The 15 candidates are crystals that contain silicon, and the aim is a Young's modulus of 212.5 GPa within 6.0 GPa. Calculations use PET-OMat-S in UPET 0.3.1, one candidate per run.

Values of volume per atom from earlier calculations are given for each candidate in the table below.

| candidate | structure | volume per atom (Å³) |
|---|---|---|
| MnSi2 | P4/mmm | 13.3 |
| Si3Ge | Cmcm | 21.1 |
| SiGe | Pm | 22.0 |
| SnSiO4 | C222_1 | 17.4 |
| ScVSi4 | F222 | 14.5 |
| Ni2IrSi2Ge | Pm | 13.0 |
| NiPdIrRuSi8 | P2/m | 15.1 |
| TiTaSi | P-62m | 15.8 |
| Si2GeSn | Pmm2 | 24.7 |
| HfNiRu2Si4 | Pm | 14.5 |
| La2FeRuSi2 | P-4m2 | 21.1 |
| ZrSi3Ge2N8 | R-3m | 10.0 |
| NiPdSiGe | Pmn2_1 | 14.4 |
| CeDyFe2Si2 | P4mm | 17.8 |
| Ni2Pt4SiGe2 | Amm2 | 14.5 |

The choice was guided by earlier results for crystals that contain silicon: where the volume per atom is larger, the Young's modulus is mostly lower.

First candidate: SnSiO4. Result: 36.0 GPa.

The value lies below the target. A smaller volume per atom is therefore sought, and ZrSi3Ge2N8, at 10.0 Å³, gives 386.6 GPa.

A straight line through the last two results puts the target at a volume per atom of about 13.7 Å³. Of those left, MnSi2 comes nearest (13.3 Å³) and gives 209.0 GPa.

The target of 212.5 GPa is met by this crystal. The search is complete after three runs.